## Matching a wanted heat capacity at 300 K within crystals of space group Cm

We search 12 crystals of space group Cm for a heat capacity at 300 K of 23.8 J/(K·mol of atoms), within 0.3 J/(K·mol of atoms), running PBEsol in Quantum ESPRESSO 7.5 on a single candidate at each step. For each candidate, earlier calculations supply the mean nearest-neighbour distance, shown in the table that follows.

| candidate | mean nearest-neighbour distance (Å) |
|---|---|
| CdHgS2 | 2.530 |
| GaAlN2 | 1.908 |
| Cd2TeSe | 2.688 |
| Cd2TeS | 2.609 |
| MgZnO2 | 1.967 |
| GaInN2 | 1.995 |
| Mg2TeSe | 2.632 |
| NbAsP | 2.512 |
| Al3SbAsP | 2.435 |
| ScAl3N4 | 1.912 |
| Mg6SbAs3 | 2.677 |
| AlB3N4 | 1.597 |

For crystals of space group Cm, earlier results indicate that the mean nearest-neighbour distance and the heat capacity at 300 K mostly rise together. The search therefore picks candidates by their mean nearest-neighbour distance.

1. The first candidate is MgZnO2, with a heat capacity at 300 K of 19.3 J/(K·mol of atoms).
2. Since the value is too low, the next choice is Al3SbAsP, with a larger mean nearest-neighbour distance of 2.435 Å. The calculation returns 21.9 J/(K·mol of atoms).
3. The result lies below the target. We move to a larger mean nearest-neighbour distance and take Cd2TeS (2.609 Å), which yields 23.9 J/(K·mol of atoms).

With this result, the crystal matches the target, and the search finishes.